We calculate the uniaxial stress of Lu2Si2O7 (C2/m) with PBEsol in GPAW at several values of the strain along [100] under uniaxial stress, and stop when it reaches 5.2 GPa within 0.5 GPa. At present the workflow accepts just the settings -2.4, -1.2, +1.2 and +2.4 %.

We begin with a run at −1.2 %, which gives −2.6 GPa. The last run leaves the value too low. It is known that more stretching needs more tensile stress. Accordingly, the next run takes +1.2 %, giving 2.6 GPa.

A linear estimate from the last two runs puts the target near +2.4 %. We run the nearest available setting, +2.4 %, and get 5.2 GPa. That meets the tolerance, and the search for 5.2 GPa ends here.

The table below lists all runs described above, in the order in which we made them.

| strain (%) | uniaxial stress (GPa) |
|---|---|
| −1.2 | −2.6 |
| 1.2 | 2.6 |
| 2.4 | 5.2 |